The task is to find, among 8 crystals of space group P4/mmm that contain phosphorus, one with an elastic constant C44 of 25.07 GPa ± 1.00 GPa. Candidates are calculated one after another with PBEsol in VASP 6.6.1.

The following values of mean nearest-neighbour distance come from earlier calculations on the candidates.

```
candidate   mean nearest-neighbour distance (Å)
CsMg4P3                                  2.7101
ZrZn4As2P2                               2.4563
CsZn4AsP2                                2.5832
Ba3ZnP2O                                 2.4732
Li5MoP2N                                 2.1563
BaSrPCl                                  3.1257
CsBe4P3                                  2.3487
Al2SbP                                   2.6955
```

Earlier results for crystals of space group P4/mmm that contain phosphorus show that those with a larger mean nearest-neighbour distance mostly have a lower elastic constant C44. This guides the choice of the next candidate.

We start with CsMg4P3. Its elastic constant C44 comes out as 11.57 GPa.

Because the last result falls short of the target, Ba3ZnP2O is taken next for its smaller mean nearest-neighbour distance of 2.4732 Å. Its result is 0.26 GPa.

This runs against the rule of thumb: the result for Ba3ZnP2O lies further from the target. The mean nearest-neighbour distance is therefore not the only thing that matters, and the search proceeds. Since the value is too low, the next crystal should have a smaller mean nearest-neighbour distance. The choice is CsBe4P3, at 2.3487 Å, and it yields 40.27 GPa.

The straight line through the two latest results reaches the target at a mean nearest-neighbour distance near 2.3960 Å, so ZrZn4As2P2, at 2.4563 Å the nearest remaining choice, is calculated next. It gives 24.46 GPa.

The result matches the target of 25.07 GPa within the tolerance, and this crystal is the one sought. The search ends after four runs.